**Screening the surface energy of films with (11-20) faces**

The search covers 11 films with (11-20) faces, looking for a surface energy of 0.28 J/m² with a tolerance of 0.04 J/m². Each candidate is calculated separately with PBE in VASP. Earlier calculations provide the mean nearest-neighbour distance of all candidates, as summarized below.

| candidate | crystal structure | film | mean nearest-neighbour distance (Å) |
|---|---|---|---|
| MgZnCdO3(11-20) | P3m1 | 8.4 Å | 1.981 |
| YAlO3(11-20) | R-3c | 10.6 Å | 1.950 |
| AlIn4As3P2(11-20) | R3m | 6.4 Å | 2.549 |
| Hg3TeSeS(11-20) | P3m1 | 8.9 Å | 2.609 |
| Fe2TeSe(11-20) | P-6m2 | 4.0 Å | 2.493 |
| AlInO3(11-20) | R3c | 7.8 Å | 1.914 |
| MgO(11-20) | P6_3/mmc | 7.0 Å | 1.994 |
| MgZnO2(11-20) | P-6m2 | 8.8 Å | 1.990 |
| SnPb2SeS2(11-20) | P3m1 | 8.5 Å | 2.730 |
| BaCd2BiSb(11-20) | P3m1 | 7.4 Å | 3.021 |
| TaNbCN(11-20) | P3m1 | 4.5 Å | 2.107 |

For films with (11-20) faces, earlier results link a larger mean nearest-neighbour distance with a lower surface energy in most cases, which indicates where to look next. First, SnPb2SeS2(11-20) is calculated, giving a surface energy of 0.20 J/m². The value is too low, which points to a smaller mean nearest-neighbour distance. The next candidate, Hg3TeSeS(11-20) at 2.609 Å, gives 0.07 J/m². The result for Hg3TeSeS(11-20) moved away from the target, against the rule of thumb, so the mean nearest-neighbour distance is not all that matters. The search continues. With the result below the target, the search moves to a smaller mean nearest-neighbour distance and takes Fe2TeSe(11-20) (2.493 Å), which gives 0.28 J/m². This crystal is the one sought, which ends the search after three runs.